Which of the crystals that contain barium has the target maximum zone-centre phonon frequency without LO shift?

Which of 10 crystals that contain barium has a maximum zone-centre phonon frequency without LO shift of 680 cm⁻¹, within 20 cm⁻¹? We calculate the maximum zone-centre phonon frequency without LO shift one candidate at a time with MACE-MPA-0 in MACE. The table below lists the volume per atom for each candidate, taken from earlier calculations.

\begin{tabular}{lrr}
\hline
candidate & structure & volume per atom (Å³) \\
\hline
Ba3SrBr4O2 & Cm & 32.1 \\
Ba3GeO & Pm-3m & 31.4 \\
BaSrZr2O6 & Pm & 15.1 \\
Ba3HfTi2O9 & P4/mmm & 13.7 \\
Ba2CuSb2O6 & I4/mmm & 17.2 \\
Ba2SiGe & Amm2 & 32.6 \\
Ba2TiMoO6 & Fm-3m & 13.7 \\
BaGeO3 & cubic perovskite & 12.6 \\
BaSr2Zr3O9 & P4/mmm & 15.0 \\
BaCa2Bi2 & Cmc2\_1 & 38.3 \\
\hline
\end{tabular}

In earlier results for crystals that contain barium, the ones whose volume per atom is larger mostly have a maximum zone-centre phonon frequency without LO shift that is lower, so the volume per atom is a useful guide here.

1. First up is Ba3HfTi2O9, with a maximum zone-centre phonon frequency without LO shift of 724 cm⁻¹.
2. The result is too high, so the next volume per atom should be larger. BaSrZr2O6 has 15.1 Å³. It gives 747 cm⁻¹.
3. With BaSrZr2O6, the result went the wrong way despite the rule of thumb. The volume per atom is not the whole story, but we continue. Being too high, this points towards a larger volume per atom. The candidate Ba2CuSb2O6, with a volume per atom of 17.2 Å³, gives 692 cm⁻¹.

With that, the crystal we were after is found, after three runs.